**Search among crystals of space group P3m1 that contain sulfur for a target elastic constant C11**

Among 8 crystals of space group P3m1 that contain sulfur, an elastic constant C11 of 83.78 GPa (tolerance 1.00 GPa) is sought. Each candidate is calculated in turn with PBEsol using SIESTA 5.4.2.

Previously calculated formation energy for each candidate:

| candidate | formation energy (eV/atom) |
|---|---|
| Cd2SeS | -0.5984 |
| Cd8Te4SeS3 | -0.4114 |
| MgSnPbS3 | -0.8488 |
| Cd8Te4Se3S | -0.3742 |
| Zn2SeS | -0.6928 |
| Hg2SeS | -0.2820 |
| InCuSeS | -0.3441 |
| Zn4TeS3 | -0.6215 |

Trend from earlier results, limited to crystals of space group P3m1 that contain sulfur: higher formation energy, mostly lower elastic constant C11. Candidates are picked accordingly. First calculated: Cd8Te4SeS3, at 68.80 GPa. This is too low, so the next candidate has a lower formation energy: Zn4TeS3, with -0.6215 eV/atom. It gives 104.85 GPa. This is too high, so the next candidate has a higher formation energy: Cd2SeS, with -0.5984 eV/atom. It gives 79.44 GPa. After three runs, no match was found. The results so far and the rule that guided the search place the wanted formation energy between -0.6215 eV/atom and -0.5984 eV/atom, and no untried candidate falls in that range. The closest result was that of Cd2SeS, at 79.44 GPa.